This section searches 10 crystals that contain selenium for one with a band gap of 0.487 eV, to within 0.060 eV. Candidates are calculated one at a time with PBE+D4 in VASP. The crystal structures used here had been relaxed beforehand with PBEsol. The known values of the mean atomic mass for the candidates are collected in the following table.

| candidate | structure | mean atomic mass (u) |
|---|---|---|
| MgCd3Se4 | Cmmm | 84.7 |
| HgSe | wurtzite | 139.8 |
| Bi2SeO2 | I4/mmm | 105.8 |
| ZnSe | zinc blende | 72.2 |
| MgSe | wurtzite | 51.6 |
| MgZn4Te2Se3 | R3m | 77.8 |
| MgHg4Te2Se3 | R3m | 131.9 |
| ZnSe | wurtzite | 72.2 |
| CdSe | zinc blende | 95.7 |
| CdSe | wurtzite | 95.7 |

The choice was guided by a trend seen in earlier results for crystals that contain selenium, namely that a higher mean atomic mass mostly comes with a smaller band gap. The search begins with CdSe (wurtzite), for which the calculation gives 0.674 eV. As this is above the target, the next candidate is Bi2SeO2, whose mean atomic mass of 105.8 u is higher. Its calculation yields 0.502 eV. With this result the search is complete: this crystal is the one that was looked for, and it took two runs to find it.